The target is an elastic constant C33 of 145 GPa ± 4 GPa. Among 12 crystals that contain mercury, candidates are calculated one by one using PBE (CP2K). Earlier calculations give the volume per atom of each candidate:

```
candidate          volume per atom (Å³)
CdHg2Te2Se (P3m1)                34.967
ZnHgSiS4 (I-4)                   23.325
HgPbTeSe (R3m)                   39.801
HfCu2HgS4 (I-42m)                21.710
ZnHgSiTe4 (I-4)                  33.789
HgAsSe2 (R-3m)                   23.913
GaNi3Hg2 (P4/mmm)                14.774
HgPbSe2 (R-3m)                   27.162
HgSiPN (P3m1)                    17.780
Hg4TeSeS2 (P3m1)                 30.629
HgPbS2 (R-3m)                    24.317
GaInHgTe4 (I-4)                  36.181
```

For crystals that contain mercury, a lower elastic constant C33 is mostly found together with a larger volume per atom, according to earlier results. Candidates are chosen accordingly. The search starts with ZnHgSiS4: 59 GPa. The last value lies below the target. Moving to a smaller volume per atom, GaNi3Hg2 (14.774 Å³) is calculated, and 146 GPa is obtained. With this result, the crystal matching the target of 145 GPa is found.